Matching a chosen Fermi velocity within a set of crystals of space group P-4m2

We want to find, among 9 crystals of space group P-4m2, one with a Fermi velocity of 1.329 ×10⁵ m/s give or take 0.200 ×10⁵ m/s. Each candidate is calculated in turn using GPAW 26.7.0 with PBEsol.

We already have the mean atomic mass of all candidates. Here it is:

| candidate | mean atomic mass (u) |
|---|---|
| CuAsSe2 | 74 |
| Co2IN | 65 |
| Ni2NCl | 42 |
| Sn2NCl | 72 |
| TaSiGe2 | 89 |
| In2AsP | 84 |
| Pb3C | 158 |
| MgNiTe2 | 85 |
| GePb2C | 125 |

For crystals of space group P-4m2, earlier calculations suggest that mean atomic mass and Fermi velocity tend to rise together. The choice of the next candidate follows this trend. Our first calculation is for GePb2C, with a result of 4.115 ×10⁵ m/s. We need to come down, so we try In2AsP, whose mean atomic mass of 84 u is lower. The calculation gives 9.502 ×10⁵ m/s. The result for In2AsP moved away from the target, against the rule of thumb, so mean atomic mass is clearly not the only thing that matters. We need to come down, so we try Ni2NCl, whose mean atomic mass of 42 u is lower. The calculation gives 1.450 ×10⁵ m/s. This is the crystal we were looking for, and the search ends here.